Search among crystals that contain nitrogen for a wanted elastic constant C11

Using UPET 0.3.1 with PET-OMat-S, the elastic constant C11 was computed candidate by candidate to find which of 15 crystals that contain nitrogen comes to 144.99 GPa within 10.00 GPa.

Each candidate's volume per atom has been obtained in earlier calculations. The values are summarised in the following table.

| candidate | structure | volume per atom (Å³) |
|---|---|---|
| Lu2Sc6CN | Fm-3m | 20.3 |
| Al2InP2N | I-4m2 | 18.2 |
| Ga2InN3 | I-4m2 | 13.1 |
| In2SN | R-3m | 17.5 |
| Nb2CrN3 | P-6m2 | 10.3 |
| V3CdN | Pm-3m | 13.0 |
| ZrTiSiN | R3m | 14.2 |
| ZrMo2CN2 | I4/mmm | 11.0 |
| NbCr2MoN2 | P4mm | 11.0 |
| Ni4N | P-43m | 10.7 |
| Ti4Ta2CN | P-3m1 | 14.2 |
| YAlInN3 | P3m1 | 12.1 |
| Hf2Ti3C2N3 | R3m | 10.8 |
| ScAlGa2N4 | P-42m | 12.2 |
| YScN2 | P4/mmm | 13.2 |

For crystals that contain nitrogen, earlier results indicate that the elastic constant C11 is mostly lower where the volume per atom is larger. This relation was used to choose candidates. Calculation starts with Ga2InN3, which gives 280.39 GPa. Too high. A crystal with a larger volume per atom is chosen, In2SN (17.5 Å³), and gives 144.16 GPa. Because this result lies within the tolerance, this crystal is the one sought, identified after two runs.